### Matching a wanted elastic constant C12 within crystals of space group P4/mmm

The task is to find which of 12 crystals of space group P4/mmm reaches an elastic constant C12 of 95.0 GPa ±7.0 GPa. Candidates are run one by one with PET-OMAD-S in UPET 0.3.1. Earlier calculations give the volume per atom of each candidate:

```
candidate   volume per atom (Å³)
TaCo2Ir                     12.7
ZnPd                        13.7
CaLi2HfSn4                  21.7
Na5ICl4                     25.1
Co2IrSi3                    11.3
MgZr2N3Cl                   13.5
Cs2ScCuBr6                  30.5
BaHf2W2S6                   19.6
MgCdTeSe                    24.1
Y6GaPbB2                    24.3
Ag4BN2Cl                    15.4
HfAlC2                      11.3
```

For crystals of space group P4/mmm, previous calculations show volume per atom and elastic constant C12 mostly moving in opposite directions: a larger volume per atom, a lower elastic constant C12. The choice follows from that.

MgCdTeSe goes first and gives an elastic constant C12 of 54.1 GPa. As the value fell short of the target, BaHf2W2S6, whose volume per atom is smaller at 19.6 Å³, was calculated next and gave 34.4 GPa. That went against the rule of thumb: BaHf2W2S6 is further from the target, so more than the volume per atom matters. As the value fell short of the target, ZnPd, whose volume per atom is smaller at 13.7 Å³, was calculated next and gave 96.6 GPa. So this one matches 95.0 GPa, and the search ends here.